## How I found the biaxial strain in the (110) plane for a chosen strain normal to the plane in TiS2 (Fd-3m)

Here the goal is a strain normal to the plane of −0.5 % for TiS2 (Fd-3m), to within 0.1 %, by adjusting the biaxial strain in the (110) plane. I did the calculations with r2SCAN-L in VASP 6.6.1. My runs are limited to -2, -1, +1 and +2 %, with nothing in between.

At −1 % the first calculation gives 0.6 %. The current value is too high. I went to +2 % because a crystal that is stretched in a plane usually gets thinner across it, and that run returned −1.0 %. Linearly, the last two runs point to about +1.1 %. I used +1 %, the nearest available setting, which comes out at −0.6 %. That falls inside the tolerance, and the search took three runs in total.